The search covers 10 crystals of space group R32. The goal is a transverse speed of sound of 2.32 km/s within 0.07 km/s, calculated for each candidate in turn with SevenNet-l3i5 in SevenNet 0.13.0.

The mean atomic mass is known for all candidates and appears in the following table.

```
candidate   mean atomic mass (u)
KBe2BCl2O3                  20.8
PtRu5                      116.7
ScGaO3                      32.5
RbZn2BO3F2                  34.8
Ta2VN3                      75.8
NaLiTa2O6                   48.8
CdPbO3                      73.5
VCr2N3                      32.8
NbCrWN3                     61.8
IrRu5                      116.3
```

Earlier results for crystals of space group R32 show that a higher mean atomic mass mostly goes with a lower transverse speed of sound. We use this to choose the next candidate.

1. First you compute IrRu5 and get 2.60 km/s.
2. Since the value exceeds the target, PtRu5 comes next, with a higher mean atomic mass of 116.7 u. It gives 2.29 km/s.

The value is close enough to 2.32 km/s, so this crystal is the answer.